Aim: the biaxial strain in the (001) plane that brings the mean nearest-neighbour distance of Mo2Te3Se (Pm) to 2.654 Å, within 0.001 Å. Method: LDA in CP2K 2026.2. I can run the calculations only at the following settings: -1, 0, +1 and +2 %.

Run 1 is at 0 %. It gives 2.659 Å.

The last run left the value too high. Given that stretching a crystal usually moves its atoms apart, the next setting should be -1 %. With it I get 2.655 Å.

This is within the tolerance, so I stop here.